In this example we ask at which strain along [010] under uniaxial stress the volume per atom of Zr2HfVN4 (Pmm2) reaches 11.194 Å³, within 0.020 Å³. We answer the question with calculations using PBE in VASP. Only the settings -2.4, -1.2, 0, +1.2 and +2.4 % are available for the calculations.

A first calculation is made at 0 %. The result is 11.361 Å³.

Our result is too high, and we use what is known to decide the next step. As stretching a crystal usually gives it more volume, the appropriate setting is -1.2 %. With it we obtain 11.271 Å³.

A straight line through the last two results reaches the target at about -2.2 %. The nearest available setting is -2.4 %, which gives 11.187 Å³.

Since this value is close enough to the target of 11.194 Å³, the search is complete. It took three runs.